Which of 9 crystals of four elements has a net spin moment per atom of 0.222 μB, within 0.050 μB? Candidates are calculated one at a time with revTPSS in VASP. Before these calculations, each structure was relaxed with r2SCAN. The density of states near the Fermi level of every candidate is known from earlier calculations and is listed below.

```
candidate           DOS within 0.2 eV of the Fermi level (states/eV per atom)
CoCuRhIr (P3m1)                                                          0.89
Sc2FeRuO6 (R3)                                                           0.45
ZnCuSn2O6 (R3)                                                           0.45
AlRuBi2O6 (R-3)                                                          0.42
MnFeCo2Ni4 (Pmm2)                                                        0.80
BaSrCo2O6 (P-6m2)                                                        0.40
FeRuSb2O6 (R3)                                                           0.61
Fe2CoNi3Pt2 (Pmmm)                                                       0.57
CoCu2PbSe4 (I-42m)                                                       0.40
```

Within crystals of four elements, candidates with a higher density of states near the Fermi level have mostly shown a larger net spin moment per atom in earlier results, which directs the selection.

1. Sc2FeRuO6 comes first and gives 0.403 μB.
2. Next, with a lower density of states near the Fermi level: BaSrCo2O6 (0.40 states/eV per atom), giving 0.200 μB.

This is the crystal being looked for. The search ends after two runs.